For BaTiO3 (cubic perovskite), we search for the pressure that yields a mean nearest-neighbour distance of 2.1647 Å within 0.0010 Å, running PBE calculations in SIESTA. Only the settings 0, 2, 4 and 6 GPa enter the calculations, so the answer must come from among them.

We begin at 0 GPa and obtain 2.1815 Å. The search now has a value that is too high. Because pressure usually brings the atoms closer together, it turns to 4 GPa, and this run produces 2.1648 Å. The value now falls within the tolerance, which ends the search after two runs.